This search aims to find the strain along [010] under uniaxial stress at which PtSnTe4 (P2/m) attains a volume per atom of 26.990 Å³, to within 0.020 Å³, using PBEsol calculations in VASP. Runs were possible at -2.4, -1.2, 0, +1.2 and +2.4 % and at no other settings, which limits the question to these points.

We begin at 0 %, which yields 26.949 Å³. The value so far was too low. Because stretching a crystal usually gives it more volume, the next run used +2.4 %, which gave 27.136 Å³. Since the target falls between the values at 0 % and +2.4 %, we try +1.2 %, which lies in between, and obtain 27.043 Å³. The search ended without a match. The target of 26.990 Å³ lies between the results for 0 % and +1.2 %, which are adjacent among the available settings, yet both miss it by more than the tolerance. The nearest result is 26.949 Å³, for 0 %, and linear interpolation places the target at about +0.5 %.

All of these runs are collected in the following table in the order in which they were carried out.

```
strain (%),volume per atom (Å³)
0,26.949
2.4,27.136
1.2,27.043
```